The task is to find, among 9 crystals of space group R3m that contain hydrogen, a crystal with a maximum zone-centre phonon frequency without LO shift of 1147.49 cm⁻¹ within 80.00 cm⁻¹. We calculate one candidate after another with PET-MAD-S 1.6, using UPET. The following table shows the mean nearest-neighbour distance of the candidates, which earlier calculations provide.

| candidate | mean nearest-neighbour distance (Å) |
|---|---|
| Ag2HN | 1.66 |
| Ba2HF3 | 2.68 |
| BaPH | 1.91 |
| BaSbH | 2.16 |
| Hg2PH | 2.13 |
| BaAsH | 1.99 |
| YZrHCl | 2.44 |
| Cu2HN | 1.51 |
| LiCuHBr | 1.93 |

Earlier results for crystals of space group R3m that contain hydrogen show that those with a larger mean nearest-neighbour distance mostly have a lower maximum zone-centre phonon frequency without LO shift. I use this to guide the choice.

The first candidate is BaPH, and its maximum zone-centre phonon frequency without LO shift is 2156.80 cm⁻¹. Since the last value is too high, the next candidate is YZrHCl, with a larger mean nearest-neighbour distance of 2.44 Å. We obtain 1095.59 cm⁻¹. This ends the search: YZrHCl gives 1095.59 cm⁻¹, close enough to the target, after two runs.